This search targets a minimum direct gap of 3.757 eV, within 0.200 eV, among 11 crystals that contain calcium. Each candidate is calculated separately with PBE in VASP 6.6.1. The candidates and their mean nearest-neighbour distance, as obtained in earlier calculations, are:

| candidate | mean nearest-neighbour distance (Å) |
|---|---|
| BaCaZr2O6 (Imm2) | 2.191 |
| Ca2SiO4 (I4/mmm) | 1.959 |
| SrCaZr2O6 (Cmmm) | 2.194 |
| Ca2ZrPbO6 (P4/mmm) | 2.248 |
| SrCaTi2O6 (Cmcm) | 2.081 |
| Ca2MgF6 (P-3m1) | 2.231 |
| CaZrSeC (P3m1) | 2.271 |
| Ca2ZnO3 (Immm) | 2.270 |
| SrCaHf2O6 (Fm-3m) | 2.230 |
| CaAlF5 (C2/c) | 1.876 |
| CaZnSe2 (P3m1) | 2.575 |

Earlier results for crystals that contain calcium show that a larger mean nearest-neighbour distance mostly goes with a smaller minimum direct gap, which guides the choice of candidates. The search begins with CaAlF5. Its calculated minimum direct gap is 7.142 eV. This is too high, so a crystal with a larger mean nearest-neighbour distance follows: BaCaZr2O6, with 2.191 Å. It gives 3.724 eV. The search concludes with this crystal, which matches the target.